Among 8 crystals of space group C2/c that contain phosphorus, we seek one with a minimum direct gap of 1.0 eV within 0.1 eV. The calculations use PBEsol as implemented in VASP 6.6.1, one candidate at a time.

For each candidate, the mean nearest-neighbour distance is known from previous calculations. These values are shown below.

```
candidate  mean nearest-neighbour distance (Å)
VPO5                                     1.611
NbPO5                                    1.647
Cd2P3I                                   2.451
PdP2                                     2.250
Li5HfP3                                  2.512
FeP4                                     2.187
CdP2O6                                   1.597
TaPO5                                    1.649
```

Among crystals of space group C2/c that contain phosphorus, those with a larger mean nearest-neighbour distance mostly have a smaller minimum direct gap, according to earlier results. The search uses this trend.

1. CdP2O6 is calculated first. The result is 4.1 eV.
2. The result is too high. We therefore pick a crystal with a larger mean nearest-neighbour distance: Li5HfP3, at 2.512 Å. It gives 1.0 eV.

This lies within the tolerance, so this crystal is the one looked for.